A surface energy of 2.9 J/m², within 0.1 J/m², is the target for a search among 11 films with (010) faces that contain tungsten. The calculations use PBE in Quantum ESPRESSO 7.5, one candidate after another.

From earlier calculations, the candidates have the following values of mean nearest-neighbour distance:

```
candidate        crystal structure    film  mean nearest-neighbour distance (Å)
WP2(010)                    Cmc2_1  22.4 Å                                2.286
TaW(010)                      Cmmm  18.5 Å                                2.768
WMo(010)                      Cmmm   6.7 Å                                2.689
TaW2(010)                     Fmmm   9.2 Å                                2.742
W4Mo(010)                     Fmmm   6.8 Å                                2.691
AgW2(010)                     Fmmm   4.4 Å                                2.598
W3SiGe5(010)                  Fmm2  21.2 Å                                2.622
W2MoSi5Ge(010)                  Cm   6.9 Å                                2.551
W3Mo2(010)                    Fmmm   6.7 Å                                2.685
Zr3Ru2WSi3(010)               Amm2  17.8 Å                                2.579
NbWSi4(010)                   Cmmm  12.1 Å                                2.572
```

The search is guided by a trend seen in earlier results for films with (010) faces that contain tungsten: where the mean nearest-neighbour distance is larger, the surface energy is mostly higher as well.

For the first candidate, NbWSi4(010), the surface energy comes out as 2.1 J/m².

The value is too low. With a larger mean nearest-neighbour distance of 2.742 Å, TaW2(010) is next and gives 3.0 J/m².

This crystal meets the target of 2.9 J/m² within the tolerance and is the one that was looked for.